### Which share of Al replaced by Cd gives Al4GaAs5 (Cm) the distance to the site's neighbours we want

So for Al4GaAs5 (Cm), we're looking for the share of Al replaced by Cd where the distance to the site's neighbours comes out at 2.4551 Å, within 0.0080 Å. The runs are PET-OMAD-S, done in UPET. Runs are possible at 0, 8.33, 12.5 and 25 %. That's the full list.

We start at 8.33 %. That gives 2.5937 Å. We're above the target. Which way to move? One run can't say. So we try 0 %, and get 2.4587 Å. That is within the tolerance. We stop here.